An elastic constant C13 of 91.5 GPa, within 2.0 GPa, is the target for a search among 9 crystals that contain aluminium. The calculations use MACE-MPA-0+D3(BJ) in MACE 0.3.16, one candidate after another. The following table lists the mean nearest-neighbour distance for every candidate, taken from earlier calculations.

```
candidate   structure  mean nearest-neighbour distance (Å)
Al4SbAsP2       P-42m                                 2.42
Mg2AlAgSe4      I-42m                                 2.47
Al3Ga5Se8        P3m1                                 2.45
Al3GaIn2N6       P31m                                 1.94
Al5As3P2          R3m                                 2.40
Al4As2PN          I-4                                 2.12
Al3BP2N2        P-4m2                                 1.95
HfZnAl2O6       P-3m1                                 1.90
Al2GaInS6          R3                                 2.39
```

Earlier results for crystals that contain aluminium show that those with a larger mean nearest-neighbour distance mostly have a lower elastic constant C13. This guides the choice among the candidates.

The search starts with Al3BP2N2, which gives 107.4 GPa.

Too high, so the search moves to a larger mean nearest-neighbour distance. The choice is Al4As2PN, with 2.12 Å, which gives 93.4 GPa.

This crystal meets the target of 91.5 GPa within the tolerance and is the one that was looked for.